Matching a target effective electron mass within crystals that contain selenium

Which of 10 crystals that contain selenium has an effective electron mass of 0.139 mₑ, within 0.006 mₑ? The effective electron mass is calculated with r2SCAN in VASP, one candidate at a time. Before these calculations, the structures had been relaxed with a different method, HSE06+D3.

The table below gives the band gap of every candidate, taken from earlier calculations.

```
candidate	structure	band gap (eV)
Sb6Te3Se4S2	P-1	0.893
H4SeCN2	Pmc2_1	3.277
Bi6Te3Se4S2	P-1	1.292
Al2Cd2Se5	P-3m1	1.044
Bi2TeSeS	C2/m	0.636
BiSb5Te3Se4S2	P1	0.889
Bi3Sb3Te3Se4S2	P1	0.913
Zn2Al2Se5	P-3m1	0.822
Bi4Sb2Te3Se4S2	P-1	1.007
Al2Se5	C2/m	1.589
```

For crystals that contain selenium, earlier results indicate that a larger band gap mostly goes with a larger effective electron mass. The search uses this relation.

For BiSb5Te3Se4S2, chosen first, the result is 0.155 mₑ. The result is above the target. The next candidate should have a smaller band gap, and Zn2Al2Se5 (band gap 0.822 eV) gives 0.309 mₑ. The rule of thumb fails for Zn2Al2Se5, whose result moved away from the target. The band gap is a guide, not a complete description, and further candidates are needed. A candidate with a smaller band gap should bring the value down. The next one is Bi2TeSeS, whose band gap is 0.636 eV, and it gives 0.139 mₑ. This matches the target of 0.139 mₑ within the tolerance. The crystal sought has been found.